Using PBE in Quantum ESPRESSO 7.5, we look for the biaxial strain in the (001) plane that brings the volume per atom of Si2Ge3Sn (I-4m2) to 24.8 Å³, within 0.1 Å³. Now, runs can be done at -3, -1.5, 0, +1.5 and +3 %, but not at any other setting.

First we try 0 %. That gives 24.3 Å³. The value so far is too low, and since stretching a crystal usually gives it more volume, the next setting to try is +3 %, which gives 25.2 Å³. Drawing a straight line through the last two points puts the target near +1.7 %, so we go to +1.5 %, the closest available setting, and get 24.8 Å³. So we have hit the target of 24.8 Å³ within the tolerance, and it took three runs in total.